The aim is to find which of 15 crystals that contain nitrogen has a bulk modulus of 183.5 GPa, within 10.0 GPa. The bulk modulus is calculated with PBEsol in GPAW, one candidate at a time. The formation energy of each candidate is already known from earlier calculations and is listed in the table below.

```json
[
  {"candidate": "ScAlN2 (R-3m)", "formation energy (eV/atom)": -1.64},
  {"candidate": "MgSnN2 (R-3m)", "formation energy (eV/atom)": -0.42},
  {"candidate": "NaGeNO (Pca2_1)", "formation energy (eV/atom)": -1.09},
  {"candidate": "AlIn2AsN2 (I-4m2)", "formation energy (eV/atom)": -0.26},
  {"candidate": "Ti3VN4 (Pm-3m)", "formation energy (eV/atom)": -1.70},
  {"candidate": "Ca3SbN (Pm-3m)", "formation energy (eV/atom)": -1.16},
  {"candidate": "ZnSiN2 (P3m1)", "formation energy (eV/atom)": -0.56},
  {"candidate": "Sc3HfN4 (Pm-3m)", "formation energy (eV/atom)": -2.11},
  {"candidate": "TiN (WC type)", "formation energy (eV/atom)": -1.56},
  {"candidate": "YScIn2N4 (P2/m)", "formation energy (eV/atom)": -0.88},
  {"candidate": "InN (zinc blende)", "formation energy (eV/atom)": 0.00},
  {"candidate": "YNbSN2 (P-6m2)", "formation energy (eV/atom)": -1.50},
  {"candidate": "LaN (rock salt)", "formation energy (eV/atom)": -1.37},
  {"candidate": "TiVN2 (P4/mmm)", "formation energy (eV/atom)": -1.51},
  {"candidate": "BN (wurtzite)", "formation energy (eV/atom)": -1.34}
]
```

The search is guided by a trend seen in earlier results for crystals that contain nitrogen, where a higher formation energy mostly comes with a lower bulk modulus.

Starting with BN, we obtain 388.4 GPa. The result lies above the target, so the next choice is InN, with a higher formation energy of 0.00 eV/atom. This gives 137.4 GPa. Joining the last two results with a straight line points to a formation energy of about −0.25 eV/atom. Among those still untried, AlIn2AsN2 (−0.26 eV/atom) is nearest, and its result is 111.4 GPa. The calculation for AlIn2AsN2 did not follow the rule of thumb, as its result lies further from the target. The formation energy is thus only a rough guide, and the search proceeds. As the result falls short of the target, we turn to a crystal with a lower formation energy, namely ZnSiN2 (−0.56 eV/atom), which yields 185.4 GPa. This crystal meets the requirement, and the search is complete after four runs.